**The density of crystals that contain nitrogen: a search for a given value**

Of 11 crystals that contain nitrogen, the aim was to identify one with a density of 5.861 g/cm³, to within 0.300 g/cm³. The density was obtained with LDA in ABINIT 10.8.3, candidate by candidate.

The search made use of the mean atomic mass, known for every candidate, as listed in the following table.

| candidate | structure | mean atomic mass (u) |
|---|---|---|
| GaIn3N4 | P3m1 | 58.78 |
| Zr2TaC2N | P-3m1 | 66.90 |
| In3P2N | I-4m2 | 70.07 |
| AlN | zinc blende | 20.49 |
| YScGaN3 | P3m1 | 40.93 |
| GaAlN2 | R3m | 31.18 |
| BN | R3m | 12.41 |
| ScAlN2 | P-4m2 | 24.99 |
| Ba3AsN | Pm-3m | 100.18 |
| TiTaN2 | P-3m1 | 64.21 |
| BNO4 | I-4 | 14.80 |

The choice was guided by earlier results for crystals that contain nitrogen, in which a higher mean atomic mass mostly went with a higher density.

Starting with TiTaN2, the density was found to be 10.790 g/cm³. This was too high, so a crystal with a lower mean atomic mass was tried next: BN, with a mean atomic mass of 12.41 u. It gave 2.383 g/cm³. The last two results, joined by a straight line, pointed to a mean atomic mass of about 33.84 u. The nearest remaining candidate, GaAlN2 with 31.18 u, gave 4.881 g/cm³. A straight line through the last two results gave about 38.54 u for the mean atomic mass at the target. The candidate left closest to this was YScGaN3, at 40.93 u, and it gave 6.023 g/cm³. This crystal therefore matched the target of 5.861 g/cm³, and the search was complete after four runs.